The aim of this numerical experiment is to find the pressure at which the band gap of GaB5P2N4 (Cm) reaches 0.655 eV, within 0.004 eV, using PBE+D3(BJ) calculations in VASP 6.6.1. Within the present set of calculations, the setting can take only the values 0, 0.5, 1 and 2 GPa, and values in between are not accessible.

The first run, at 0.5 GPa, gives 0.720 eV.

Since the value is too high and a single point cannot indicate which way to proceed, a second run at 2 GPa follows. It gives 0.653 eV.

This lies within the tolerance around the target of 0.655 eV, so the search ends here after two runs.